At which biaxial strain in the (0001) plane does the maximum zone-centre phonon frequency without LO shift of W2TeSe3 (P3m1) reach 298 cm⁻¹, within 1 cm⁻¹? Calculations with r2SCAN+rVV10 in the unnamed plane-wave code can answer this. Runs were possible at a fixed set of settings only. These were -3, -1.5, 0, +1.5 and +3 %.

At -3 %, the calculation gives 312 cm⁻¹.
The first run sat at one end of the range of settings, and its value was too high. That leaves only settings on one side. The next run uses -1.5 %. It gives 308 cm⁻¹.
We keep going the same way, to +1.5 %. That gives 298 cm⁻¹.
That meets the target of 298 cm⁻¹, so the search is over.

Here are all the runs from this search, in the order they were carried out.

| strain (%) | max. phonon at Γ, no LO shift (cm⁻¹) |
|---|---|
| -3 | 312 |
| -1.5 | 308 |
| 1.5 | 298 |